Which biaxial strain in the (001) plane gives ZrHfO4 (P-4m2) the wanted minimum direct gap

The aim was to find the biaxial strain in the (001) plane at which the minimum direct gap of ZrHfO4 (P-4m2) reached 4.16 eV, within 0.03 eV. Calculations with rev-vdW-DF2 in Quantum ESPRESSO were used. All structures were taken from prior relaxations with PBEsol. Runs were possible only at -2, -1, 0, +1 and +2 %.

A first calculation at 0 % returned 4.40 eV.
One run above the target left the direction open, so the next was made at +1 %. It gave 4.18 eV.
The run at +1 % gave 4.18 eV, which met the target of 4.16 eV. In total, two runs were made.